The aim is to find the biaxial strain in the (001) plane at which the strain normal to the plane of Sr3ZrTi2O9 (P4/mmm) reaches −1.9 %, within 0.2 %. Calculations with rigid-ion Morse in LAMMPS answer this. Runs could be carried out at -3, -1.5, +1.5 and +3 % and at no other setting.

The first run, at +1.5 %, gives −1.0 %. It is known that a crystal that is stretched in a plane usually gets thinner across it. With the current value too high, this fixes the side on which the next setting lies. The run at +3 % gave −1.8 %. The target was −1.9 %, and this result lies within the tolerance. The search therefore ends.